## Selecting from crystals of space group P2_1/c that contain oxygen by minimum direct gap

Sought: a crystal among 8 crystals of space group P2_1/c that contain oxygen with a minimum direct gap of 6.775 eV, to within 0.200 eV. Calculations use HSE06@PBE in GPAW 26.7.0, one candidate after another. The crystal structures were relaxed beforehand with PBE. Known for all candidates is the mean atomic mass, listed here:

| candidate | mean atomic mass (u) |
|---|---|
| Sr2Bi2O5 | 74.8 |
| ZrGeO4 | 38.0 |
| Li2SO4 | 15.7 |
| Ba2Bi2O5 | 85.8 |
| Na2ZnO2 | 28.7 |
| Ca2Bi2O5 | 64.2 |
| RbPH2O4 | 22.8 |
| Y2Si2O7 | 31.5 |

Earlier results for crystals of space group P2_1/c that contain oxygen show that those with a higher mean atomic mass mostly have a smaller minimum direct gap, and this guides the choice. Calculated first, ZrGeO4 gives a minimum direct gap of 4.109 eV. The result is too low. Next is Li2SO4, whose mean atomic mass is lower at 15.7 u, and it gives 7.946 eV. A straight line through the last two results puts the target at a mean atomic mass of about 22.5 u. Of those left, RbPH2O4 comes nearest (22.8 u), and it gives 6.894 eV. It is therefore the crystal that was sought, and no further candidates need checking.